For YScSb4 (Amm2), the pressure is changed until the lattice parameter b is 4.2151 Å, within 0.0020 Å. All runs are done with PET-OMat-S in UPET. Only the values 0, 0.5, 1 and 1.5 GPa can be sampled in the calculations.

At 0 GPa, the first run gives 4.2266 Å. The value is too high at this point. We moved to 0.5 GPa, since pressure usually shortens the lattice parameters. The new value is 4.2143 Å. This meets the target of 4.2151 Å within the tolerance. The search ends.